At what shear strain between [100] and [001] does La3Ru8B6 (Fmmm) reach a mean nearest-neighbour distance of 2.2946 Å, within 0.0020 Å? To find out, I run calculations with r2SCAN in GPAW. For reference, the settings that can be run are 0, +1.8, +3.6 and +5.4 %. Values in between cannot be computed directly.

At +1.8 % the result is 2.3188 Å. That is too high. With one run it is not yet clear which way to go, so a second run is made at +5.4 %. It gives 2.2939 Å. This lies within the tolerance of the target, so the search ends here. An interpolation between runs gives about +5.30 % for exactly 2.2946 Å.